## Screening crystals of space group R3m that contain lead for a chosen shear modulus

Which of these 12 crystals of space group R3m that contain lead has a shear modulus of 23.56 GPa, within 0.70 GPa? To answer that, the candidates were calculated one at a time with MACE-MPA-0 in MACE 0.3.16. Earlier calculations give the mean nearest-neighbour distance for every candidate, listed here:

```
candidate,mean nearest-neighbour distance (Å)
Cd2Pb3SeS4,2.87
SnPbSeS,2.99
CdSnPb2Se4,3.00
InAu2Sn2Pb,2.92
CaPt3PbO8,2.10
GePb9,2.94
Li4ZnRh2Pb,2.60
Li4HgRh2Pb,2.71
Li4CdRh2Pb,2.72
Si4Ge5Pb,2.45
Si6SnPb,2.46
ZrHfPb2O6,2.13
```

For crystals of space group R3m that contain lead, earlier results suggest a trend: the mean nearest-neighbour distance and the shear modulus tend to move in opposite directions, so those with a larger mean nearest-neighbour distance mostly have a lower shear modulus. This guides which one to pick.

Starting with Li4CdRh2Pb, the calculated shear modulus is 19.36 GPa. The value is too low. Going to a smaller mean nearest-neighbour distance leads to Li4ZnRh2Pb at 2.60 Å, which gives 23.70 GPa. This crystal is the answer, since its result is within the tolerance of the target.